Choosing from crystals that contain indium on the basis of formation energy

This entry seeks a crystal with a formation energy of −0.0816 eV/atom, within 0.0200 eV/atom, among 9 crystals that contain indium. Each candidate is calculated in turn with PET-OMAD-S, using UPET 0.3.1.

Earlier calculations give the mean nearest-neighbour distance of every candidate, as set out in the following table.

| candidate | mean nearest-neighbour distance (Å) |
|---|---|
| Al5InAs3N3 (P3m1) | 2.0996 |
| AlGa2InSb4 (Pmm2) | 2.6772 |
| InSb2AsTe4Se2 (Imm2) | 2.9101 |
| AlInPt (half-Heusler) | 2.6679 |
| AlInAsP (Cm) | 2.4392 |
| GaIn3Sb4 (P3m1) | 2.7562 |
| LuInAg2 (Heusler) | 2.9539 |
| Al2In3As4N (R3m) | 2.4103 |
| In3Ru2Pb (Fmmm) | 2.7524 |

Earlier results for crystals that contain indium show that those with a larger mean nearest-neighbour distance mostly have a higher formation energy. This guides the choice of candidate.

The first calculation, for InSb2AsTe4Se2, yields −0.0340 eV/atom.

With the result above the target, GaIn3Sb4 follows, having a mean nearest-neighbour distance of 2.7562 Å, which is smaller. Its result is −0.0692 eV/atom.

That result is within the tolerance, and this crystal is therefore the one sought.